Sought is the crystal among 15 crystals that contain cobalt with a Debye temperature of 408 K, within 6 K. The Debye temperature is calculated one candidate at a time with EAM in LAMMPS. Known values of the mean atomic mass for all candidates are as follows.

| candidate | structure | mean atomic mass (u) |
|---|---|---|
| TaCoCu | Cmcm | 101.1 |
| Ta4Co7Cu | C2/m | 100.0 |
| Al5Co | P4/mmm | 32.3 |
| FeCo2Pd | Pmmm | 70.0 |
| Co5Cu3 | Pmm2 | 60.7 |
| Fe3CoNi4Pd4 | Pmm2 | 73.9 |
| FeCoNi2 | Pmma | 58.0 |
| CoPd2Pt | P2/m | 116.7 |
| CoNiCu | Cm | 60.4 |
| FeCoPt | P3m1 | 103.3 |
| CoCu3Pt3 | Imm2 | 119.3 |
| CoNiPd2 | P3m1 | 82.6 |
| CoNi8 | I4/mmm | 58.7 |
| FeCoNiCu | Pmm2 | 59.3 |
| Co3Ni4Cu | P3m1 | 59.4 |

The choice is guided by a trend seen in earlier results for crystals that contain cobalt: as the mean atomic mass rises, the Debye temperature mostly falls.

The search starts with FeCo2Pd, for which 332 K is obtained.

Since the value is too low, FeCoNi2 is calculated next for its lower mean atomic mass of 58.0 u. The result is 407 K.

This matches 408 K within the tolerance, so the search is concluded with this crystal.